## Selecting from crystals of two elements by volume per atom

The volume per atom should be 36.1 Å³, within 1.0 Å³. Candidates: 10 crystals of two elements, calculated in turn with revTPSS in VASP.

The mean atomic mass is already known for every candidate:

| candidate | structure | mean atomic mass (u) |
|---|---|---|
| TaRu | P4/mmm | 141 |
| BeSe | wurtzite | 44 |
| LaIr5 | P6/mmm | 183 |
| LaBi | rock salt | 174 |
| OsP2 | Pnnm | 84 |
| K2Te | antifluorite | 69 |
| LaB6 | Pm-3m | 29 |
| SiO2 | Pnma | 20 |
| CaSe | rock salt | 60 |
| NbN | zinc blende | 53 |

Earlier results for crystals of two elements show that those with a higher mean atomic mass mostly have a larger volume per atom. This guides the choice of the next candidate.

Run 1, NbN: 13.6 Å³. Too low. LaBi, whose mean atomic mass is 174 u, is higher in mean atomic mass and gives 35.9 Å³. This crystal matches the target within the tolerance, which ends the search after two runs.